**Elemental crystals with a given product of resistivity and mean free path**

For 10 elemental crystals, the question is which one has a product of resistivity and mean free path of 13.951 ×10⁻¹⁶ Ω m² within 0.300 ×10⁻¹⁶ Ω m². Runs use r2SCAN with VASP, one crystal at a time. Known volume per atom of the candidates, from earlier calculations:

```
candidate  structure  volume per atom (Å³)
Cu               fcc                 11.46
Cr               bcc                 11.21
Pb               fcc                 31.19
K                bcc                 76.39
Os               hcp                 14.04
Ti               hcp                 17.34
La               bcc                 38.55
Sn          I4_1/amd                 27.50
Mo               bcc                 15.68
Nb               fcc                 18.94
```

In earlier results for elemental crystals, those whose volume per atom is larger mostly have a larger product of resistivity and mean free path. The selection follows this rule, restricted to elemental crystals.

The search begins with Mo, whose product of resistivity and mean free path comes out at 6.273 ×10⁻¹⁶ Ω m². The result falls short of the target. Next is La, whose volume per atom is larger at 38.55 Å³, and it gives 7.001 ×10⁻¹⁶ Ω m². Too low: the search moves to a larger volume per atom, choosing K (76.39 Å³). The result is 22.853 ×10⁻¹⁶ Ω m². No untried candidate has a volume per atom between 38.55 Å³ and 76.39 Å³, the interval indicated by the search rule and the results obtained. The search stopped after three runs. Closest value: 7.001 ×10⁻¹⁶ Ω m², for La.